We want the share of Sr replaced by Pb at which the Poisson's ratio of SrSe (rock salt) reaches 0.2928, within 0.0040. PET-OMAD-S calculations in UPET answer this. The runs exist for 0, 25, 75 and 100 %, and for no other settings.

The first run, at 25 %, gives 0.2578. The result lies too low. A single run cannot show the trend. We test 75 % and get 0.2906. We are within the tolerance now, and the search stops after two runs.